Calculations with the unnamed code at the r2SCAN level were used to find the biaxial strain in the (0001) plane for which the minimum direct gap of ZrSiC2 (P3m1) lies within 0.005 eV of 1.196 eV. I could run the calculations only at the following settings: -1.6, -0.8, 0, +0.8 and +1.6 %.

I began at 0 %, which gave 1.221 eV. The value was too high. Since one run alone does not indicate the direction, a second run followed at +1.6 %, giving 1.270 eV. From a straight line through the previous two runs, I estimated about -0.82 %. The nearest setting available was -0.8 %, where the value came out as 1.196 eV. This is within the tolerance, so the search ended there after three runs.